Runs with r2SCAN in VASP determine at which biaxial strain in the (001) plane the density of Zr2HfMoC2N2 (Cm) equals 8.346 g/cm³, within 0.010 g/cm³. For this question, the workflow performs runs at 0, +0.75, +1.5 and +2.25 % and at no intermediate setting.

We start at 0 % and obtain 8.543 g/cm³. The value so far is too high. Since stretching a crystal usually lowers its density, the search moves to +0.75 %, which gives 8.466 g/cm³. From a linear estimate on the last two points, the target lies at about +1.92 %. The run at the nearest setting, +2.25 %, gives 8.314 g/cm³. The results at +0.75 % and +2.25 % lie on either side of the target. A run at +1.5 %, between them, yields 8.389 g/cm³. Between +1.5 % and +2.25 % there is no further setting, and the target of 8.346 g/cm³ sits between their results. Neither is within the tolerance. The search reports +2.25 % as the closest, at 8.314 g/cm³, and estimates by a straight line that the target lies near +1.93 %.